# Tuning the strain normal to the plane of BN (Fmm2) by biaxial strain in the (010) plane

I want to find the biaxial strain in the (010) plane at which BN (Fmm2) has a strain normal to the plane of 0.072 %, within 0.020 %. For this, I run vdW-DF-cx calculations in SIESTA. The protocol allows runs at -1, -0.5, +0.5 and +1 % and at no other settings.

At +1 %, the first calculation yields 0.203 %.

The first run, at the extreme end of the available settings, gave a result that was too high, so only the settings on one side of it remain. I continue with -0.5 %, which gives -0.048 %.

I estimate the target at about +0.22 % with a straight line through the previous two runs. Running at +0.5 %, the nearest setting, I obtain 0.064 %.

With this the target is met, and I close the search after three runs.

The table below lists all runs described above, in the order in which I made them.

```
strain (%),normal strain (%)
1,0.203
-0.5,-0.048
0.5,0.064
```